**Strain along [100] under uniaxial stress required for a target basal-plane lattice thermal conductivity at 300 K in B3PN2 (I-4m2)**

Target: a basal-plane lattice thermal conductivity at 300 K of 150.5 W/(m K) for B3PN2 (I-4m2), within 3.0 W/(m K). Parameter: strain along [100] under uniaxial stress. Method: PET-OMat-S in UPET. Settings other than 0, +1.5, +3 and +4.5 % cannot be run.

The search starts at 0 %, with a result of 175.4 W/(m K).

The first run used a setting at one end of the range, and its result was too high. Only settings on one side of it remain, so +1.5 % is run next. It gives 149.2 W/(m K). This meets the target of 150.5 W/(m K) within the tolerance, and the search stops here.